### Finding the biaxial strain in the (110) plane that gives Ti2N (rutile) its target mean nearest-neighbour distance

At which biaxial strain in the (110) plane does the mean nearest-neighbour distance of Ti2N (rutile) hit 2.0153 Å, within 0.0009 Å? We find out by running GFN1-xTB calculations in tblite 0.8.0. The settings available for runs are -1.2, 0, +1.2 and +2.4 %, and only those.

Our first run is at −1.2 %. It comes out at 2.0209 Å. Too high at the very first setting, which was already at the edge of the range. So the search can only continue on one side, and 0 % is the next stop. It returns 2.0149 Å. Close enough to the target of 2.0153 Å, so we are done after two runs. For the record, an interpolation between runs puts exactly 2.0153 Å at about −0.08 %.